### Selection among crystals that contain titanium by density of states near the Fermi level

Among 12 crystals that contain titanium, one with a density of states near the Fermi level of 0.62 states/eV per atom is sought. The tolerance is 0.03 states/eV per atom. Calculations run one by one with the unnamed code and r2SCAN. The table below lists one value per candidate. That value is the mean nearest-neighbour distance, taken from earlier calculations.

| candidate | mean nearest-neighbour distance (Å) |
|---|---|
| TiW3N4 (P-6m2) | 2.144 |
| YTiSn (P4/nmm) | 2.973 |
| TiMoC (I4_1md) | 2.039 |
| ZrTiNi2 (Heusler) | 2.682 |
| TiTaNb2C4 (I-4m2) | 2.198 |
| TiRuMo2N4 (P3m1) | 2.103 |
| Ti2W3 (Fmmm) | 2.727 |
| Ti2NiW (P4/mmm) | 2.664 |
| Ti6AlInC2 (P4/mmm) | 2.266 |
| TiMoC2 (P3m1) | 2.049 |
| Ti3Al2W3 (R32) | 2.568 |
| BaLaTi2O6 (Fm-3m) | 2.146 |

For crystals that contain titanium, the mean nearest-neighbour distance and the density of states near the Fermi level tend to rise together. A larger mean nearest-neighbour distance usually means a higher density of states near the Fermi level. The search uses this pattern. First, TiRuMo2N4 is calculated. It gives 0.41 states/eV per atom. This is below the target. The next candidate should have a larger mean nearest-neighbour distance. The choice is TiTaNb2C4 (2.198 Å), which gives 0.32 states/eV per atom. The result for TiTaNb2C4 moved away from the target. This runs against the rule of thumb. So the mean nearest-neighbour distance is not all that counts. The search goes on. A result that is too low calls for a larger mean nearest-neighbour distance. The candidate Ti2NiW has 2.664 Å. It yields 0.85 states/eV per atom. The linear estimate from the last two results is a mean nearest-neighbour distance of roughly 2.462 Å. Ti3Al2W3, with 2.568 Å, is the closest of those left, and its result is 1.02 states/eV per atom. The step to Ti3Al2W3 went the wrong way. The rule of thumb does not always hold. The mean nearest-neighbour distance is one factor among others. Since the value is too high, the next candidate should have a smaller mean nearest-neighbour distance. We chose Ti6AlInC2, with 2.266 Å, and found 0.59 states/eV per atom. This result meets the target of 0.62 states/eV per atom. The search ends with this crystal.